Let's find a crystal among 12 films that contain antimony whose minimum direct gap is 1.8 eV, within 0.1 eV. We run the unnamed code with PBE on one candidate at a time. The table below lists the mean nearest-neighbour distance for each candidate, taken from earlier calculations.

| candidate | crystal structure | film | mean nearest-neighbour distance (Å) |
|---|---|---|---|
| Al4SbAsP2(11-20) | R3m | 10.1 Å | 2.4132 |
| AlGaIn2Sb4(010) | Cm | 6.8 Å | 2.7378 |
| CaSb2O6(11-20) | P-31m | 10.6 Å | 2.0160 |
| Ga3InSb4(11-20) | R3m | 6.7 Å | 2.7072 |
| AlInSbN(11-20) | P3m1 | 3.9 Å | 2.0805 |
| LiSbSe2(010) | P2_1/m | 11.5 Å | 2.6174 |
| InSb(110) | – | 12 Å, Sb at the surface | 2.8594 |
| BaSb2O6(11-20) | P-31m | 5.4 Å | 2.0018 |
| Ca2Zn3CdSb4(10-11) | – | 14 Å, Cd at the surface | 2.7891 |
| Ga6Sb3AsP2(10-10) | P31m | 12.5 Å | 2.4618 |
| AlGaInBSb4(010) | Cm | 8.5 Å | 2.4964 |
| GaInSb2(11-20) | P3m1 | 9.1 Å | 2.7219 |

For films that contain antimony, earlier results suggest that a larger mean nearest-neighbour distance mostly goes with a smaller minimum direct gap. That tells us which candidate to try.

The first candidate is Ga6Sb3AsP2(10-10), which gives 0.6 eV.

With the value below the target, CaSb2O6(11-20) is tried next for its smaller mean nearest-neighbour distance of 2.0160 Å. The result is 1.8 eV.

This is the one, so we stop the search here.